The goal is to find which of 11 crystals of space group C2/m has a formation energy of -1.3823 eV/atom, within 0.0700 eV/atom. The formation energy is calculated with LDA in VASP, one candidate at a time.

Earlier calculations provide the mean nearest-neighbour distance of all candidates. These values are listed below.

```
candidate    mean nearest-neighbour distance (Å)
CsSc3Au2Te6                                 2.85
Hf6C5                                       2.22
Ba2LaTaO6                                   2.15
Sc3Al2InN6                                  2.10
Sc4ZnPt                                     2.78
MnCoNi2                                     2.39
CoNi2Pd3                                    2.55
Hf3TiSe8                                    2.55
LiAsI4                                      2.85
Li2CuO2                                     1.87
Hf2W2N5                                     2.09
```

We use a trend to guide the search. For crystals of space group C2/m, earlier results link a larger mean nearest-neighbour distance to a higher formation energy in most cases. The first candidate is Hf6C5. Its formation energy comes out as -1.0001 eV/atom. This is too high. The next choice is Hf2W2N5, which has a smaller mean nearest-neighbour distance of 2.09 Å. Its result is -1.3888 eV/atom. The result lies within the tolerance. This crystal is the answer, found after two runs.